# Tuning the band gap of CO2 (Pbcn) by pressure

The question is at which pressure the band gap of CO2 (Pbcn) comes to 7.03 eV to within 0.01 eV. It is answered by calculations with r2SCAN-L in VASP 6.6.1. The crystal structures had been relaxed beforehand with HSE06+D3. The available settings are limited to 0, 1.5, 3 and 4.5 GPa, and each run uses one of these.

Run 1, at 0 GPa, gives 6.84 eV. Since the result at the extreme setting was already too low, the search continues on the one remaining side with 3 GPa, which gives 6.97 eV.

Estimate (straight line through the last two runs): about 4.4 GPa. Next run at 4.5 GPa, nearest available. Result: 7.03 eV. The value is within the tolerance, which ends the search after three runs.